It was to be determined which of 13 crystals of space group P4/mmm that contain platinum has a volume per atom of 16.737 Å³ within 0.200 Å³. Candidates were calculated one after the other using VASP 6.6.1 at the PBE level. The mean atomic mass was available for every candidate in advance and is tabulated below.

```json
[
  {"candidate": "Mn2ZnPt", "mean atomic mass (u)": 92.6},
  {"candidate": "AuPt", "mean atomic mass (u)": 196.0},
  {"candidate": "CoPtSi4", "mean atomic mass (u)": 61.1},
  {"candidate": "TiPt", "mean atomic mass (u)": 121.5},
  {"candidate": "Hf2CuPt", "mean atomic mass (u)": 153.9},
  {"candidate": "Pt5SnPb", "mean atomic mass (u)": 185.9},
  {"candidate": "InPt5As", "mean atomic mass (u)": 166.4},
  {"candidate": "Ti4Co5Pt", "mean atomic mass (u)": 68.1},
  {"candidate": "Co2PdPt", "mean atomic mass (u)": 104.8},
  {"candidate": "Fe5Pt", "mean atomic mass (u)": 79.1},
  {"candidate": "AlCuPt2", "mean atomic mass (u)": 120.2},
  {"candidate": "LiZnPt2", "mean atomic mass (u)": 115.6},
  {"candidate": "InPt5Pb", "mean atomic mass (u)": 185.3}
]
```

The selection is guided by earlier results for crystals of space group P4/mmm that contain platinum, in which a higher mean atomic mass mostly went with a larger volume per atom.

A first calculation for TiPt gave 15.923 Å³. A result below the target was obtained, so InPt5As was selected, having a higher mean atomic mass of 166.4 u. The calculation gave 16.837 Å³. This crystal meets the tolerance and is recorded as the result of the search, which required two runs.